We want the density of In4Se3S (P3m1) to be 5.372 g/cm³, give or take 0.010 g/cm³. The setting we change is the biaxial strain in the (0001) plane. Each run is a PBE+D3(BJ) calculation in VASP. Only a fixed set of settings can be run: -2, -1, 0, +1 and +2 %.

Our first setting is 0 %. It gives 5.266 g/cm³. With the value too low, we look to what we know: stretching a crystal usually lowers its density. This points to -2 %, which gives 5.410 g/cm³.

The target is somewhere between the runs at -2 % and 0 %. We pick -1 % from that range. The result is 5.337 g/cm³. Here the search ends without a match. Between the neighbouring settings -2 % and -1 %, the results bracket 5.372 g/cm³. Neither is close enough. The closer one is -1 %, at 5.337 g/cm³. A straight-line estimate puts the target at roughly -1.5 %.